Runs with PBEsol in VASP 6.6.1 search for the strain along [100] under uniaxial stress that brings the volume per atom of GaInTeS (Pmn2_1) to 25.19 Å³, within 0.01 Å³. Runs are possible only at -3, -1.5, 0, +1.5 and +3 %.

The first run, at 0 %, gives 25.06 Å³. So far the result is too low, and stretching a crystal usually gives it more volume. That points to +3 %, which gives 25.20 Å³.

With 25.20 Å³, the run at +3 % meets the target. This took two runs in all. Exactly 25.19 Å³ lies at about +2.79 %, interpolating between runs.